We search among 10 crystals of three elements for one with a mean nearest-neighbour distance of 2.471 Å within 0.030 Å, computing one candidate at a time with PBE in GPAW 26.7.0. The following table gives the known mean atomic mass of each candidate:

```
candidate,structure,mean atomic mass (u)
HfSi3O8,P3,32.56
BeAgAs,P6_3/mmc,63.93
KLaAl8,C2/m,39.39
HgSiSb2,R3m,118.05
Sc3PbC,Pm-3m,70.82
GaPb6Bi,R-3m,190.24
KNbO3,cubic perovskite,36.00
AlGaSe3,R3c,66.72
FeNiGe,P6_3/mmc,62.39
AuTe2Cl,Cmcm,121.91
```

Earlier results for crystals of three elements show that those with a higher mean atomic mass mostly have a larger mean nearest-neighbour distance. This guides the choice of the next candidate.

The search opens with GaPb6Bi. Its mean nearest-neighbour distance is 3.375 Å.

Too high. Next comes Sc3PbC, with a lower mean atomic mass of 70.82 u. We obtain 2.467 Å.

That is within the tolerance, so the search has found its crystal.